Using GPAW 26.7.0 with PBE, surface energy is calculated candidate by candidate to find which of 11 films with (10-10) faces reaches 0.54 J/m² within 0.07 J/m². For each candidate, the mean nearest-neighbour distance from earlier calculations is shown below.

| candidate | crystal structure | film | mean nearest-neighbour distance (Å) |
|---|---|---|---|
| AlP(10-10) | wurtzite | 13.4 Å | 2.35 |
| Ba3Al3SiGe2(10-10) | R32 | 8.7 Å | 2.84 |
| BaCu(10-10) | P6_3/mmc | 11.7 Å | 2.87 |
| NbN(10-10) | NiAs type | 7.7 Å | 2.15 |
| CaMgS2(10-10) | R-3m | 4.5 Å | 2.57 |
| Si5SnC6(10-10) | P31m | 14.3 Å | 1.88 |
| MnFeTe2(10-10) | P-3m1 | 7.2 Å | 2.57 |
| ZnHgSe2(10-10) | P6_3mc | 7.3 Å | 2.48 |
| LiAuSn(10-10) | P6_3/mmc | 4.1 Å | 2.79 |
| NiAs(10-10) | NiAs type | 6.3 Å | 2.38 |
| Ti3CN2(10-10) | P-3m1 | 7.9 Å | 1.99 |

Guided by earlier results for films with (10-10) faces, in which a larger mean nearest-neighbour distance mostly accompanies a lower surface energy, the search picks candidates accordingly.

The first candidate, Ti3CN2(10-10), gives a surface energy of 2.94 J/m².

Since the value is too high, BaCu(10-10) is tried next, having a larger mean nearest-neighbour distance of 2.87 Å. It yields 0.56 J/m².

Since this agrees with the target of 0.54 J/m², the search ends with this crystal.